A target band gap of 1.601 eV, with a tolerance of 0.006 eV, is set for ScAl2InN4 (P3m1). The required pressure is located by calculations with WC in FLEUR MaX-R8.1. The geometries used here were obtained from an earlier relaxation with PBE. Runs are restricted to 0, 3, 6 and 9 GPa.

A value of 1.562 eV results from the initial run at 0 GPa. The first run was made at one end of the available settings, and its value was too low. Only settings on one side remain, so 6 GPa was run next. It gave 1.642 eV. From a straight line through the two most recent results, the target is expected near 2.9 GPa. At 3 GPa, the closest available setting, 1.605 eV is obtained. The tolerance is met, and the search is concluded after three runs.